For AlP (wurtzite), an ionisation energy of 6.238 eV is targeted, with a tolerance of 0.005 eV. The thickness of a film with (10-10) faces is varied, and each setting is calculated with HSE06 in VASP 6.6.1. The crystal structures had been relaxed with PBE before these calculations. Only the settings 6.7, 10.1, 13.5 and 16.8 Å are accessible in the calculations.

The search begins at 13.5 Å, which gives 6.156 eV.
The value falls short of the target. A second setting, 10.1 Å, is tried to see how the result responds. It gives 6.175 eV.
The last step went the right way but not far enough. The next run is at 6.7 Å, further on. It gives 6.239 eV.
With this result, the target of 6.238 eV is met within the tolerance. The search is complete.